With rev-vdW-DF2 in VASP, 13 crystals of space group P-1 are calculated one at a time until a band gap within 0.07 eV of 0.79 eV is found.

For each candidate, the formation energy is already available from previous calculations, as follows.

```
candidate       formation energy (eV/atom)
Sn3SeO6                            -1.1676
PdPtSe2S2                          -0.3006
SnPb5O8                            -1.2958
PbSnS2                             -0.6202
CuSiH12N2O6                        -1.0048
SiPb5O8                            -1.5010
NiSb2F12                           -2.2006
Al2InTlBr8                         -1.1787
Bi6Te3Se4S2                        -0.3127
Sn3Se2S4                           -0.4533
Bi4Sb2Te3Se4S2                     -0.2772
In2Ge4O11                          -1.5876
GePb5O8                            -1.3098
```

For crystals of space group P-1, previous results show that the band gap is mostly smaller where the formation energy is higher. The next candidate is chosen with this in mind. Candidate 1: Al2InTlBr8. Result: 2.24 eV. This is too high, so a crystal with a higher formation energy is taken next: Bi4Sb2Te3Se4S2, with -0.2772 eV/atom. It gives 0.55 eV. Joining the two latest results by a straight line places the target near a formation energy of -0.4052 eV/atom. Sn3Se2S4, with -0.4533 eV/atom, is the nearest remaining candidate and yields 0.78 eV. The result matches the target of 0.79 eV, so this crystal is the one looked for, found after three runs.